# Screening of crystals that contain copper for density

This memo describes a search among 14 crystals that contain copper for one with a density of 4.948 g/cm³, within 0.300 g/cm³. Candidates are calculated one by one with BEEF-vdW in VASP. The mean atomic masses of the candidates are known beforehand and are tabulated below.

```
candidate    structure  mean atomic mass (u)
AlCu2             Cmcm                 51.36
TaCuRu2        Heusler                111.66
Al4CuIr           Pmmn                 60.62
TiCu2HgTe4       I-42m                110.74
CuBiS2           I-42d                 84.16
Al2CuPSe2        I-4m2                 51.07
TiAlCu            Imma                 46.13
MgCu2SiSe4       I-42m                 61.92
Cu2Ir        CdI2 type                106.44
Al4NiCu           C2/m                 38.36
TaAlCu            Imma                 90.49
TiCu2           P6/mmm                 58.32
BaSrCu2S2F2       P4mm                 56.77
InCuPd2        Heusler                 97.80
```

Earlier results for crystals that contain copper show that those with a higher mean atomic mass mostly have a higher density. This guides the choice of the next candidate.

Starting with TaCuRu2, the calculation yields a density of 12.677 g/cm³.

The result lies above the target, so TiAlCu is taken next because of its lower mean atomic mass of 46.13 u. It gives 5.158 g/cm³.

The search is therefore complete, with this crystal as the result after two runs.